# A search among crystals of space group R3 for a chosen electronic permittivity

To find a crystal among 9 crystals of space group R3 with an electronic permittivity of 4.1, within 0.1, the candidates were calculated one by one with PBEsol, using VASP.

Earlier calculations had provided the minimum direct gap for every candidate. These values are given in the following table.

| candidate | minimum direct gap (eV) |
|---|---|
| Lu2MgHfO6 | 4.5 |
| YGa2InO6 | 2.6 |
| Li2TaSbO6 | 3.5 |
| Na2NbBiO6 | 1.6 |
| ScAl2InSe6 | 1.3 |
| MgHfZnSnO6 | 3.2 |
| KLiNb2O6 | 2.7 |
| NaTi2BiO6 | 2.7 |
| Mg2HfSnO6 | 3.5 |

Among crystals of space group R3, earlier results had shown that a larger minimum direct gap was mostly accompanied by a lower electronic permittivity. I used this to choose the next candidate. The first candidate was Li2TaSbO6, whose electronic permittivity came out as 4.6. As the result lay above the target, Lu2MgHfO6 was taken next for its larger minimum direct gap of 4.5 eV, and it gave 4.2. The search therefore ended with this crystal, which came within the tolerance of the target.